# Searching over the pressure for a target mean nearest-neighbour distance in Mn6NiIrN2 (P4/mmm)

Our question concerns Mn6NiIrN2 (P4/mmm): for which pressure is its mean nearest-neighbour distance equal to 1.987 Å, within a tolerance of 0.001 Å? We answer it by calculation, using VASP with PBEsol. Only the settings 0, 2.5, 5 and 10 GPa are available for the calculations.

A first calculation is made at 0 GPa. The result is 1.992 Å.
The current value is too high. From physics we expect the following: pressure usually brings the atoms closer together. Following this, we continue with 5 GPa and obtain 1.982 Å.
If we draw a straight line through the last two runs, it meets the target at roughly 2.5 GPa. We therefore take the nearest available setting, 2.5 GPa, and obtain 1.987 Å.
Since this value is close enough to the target of 1.987 Å, the search is complete. It took three runs.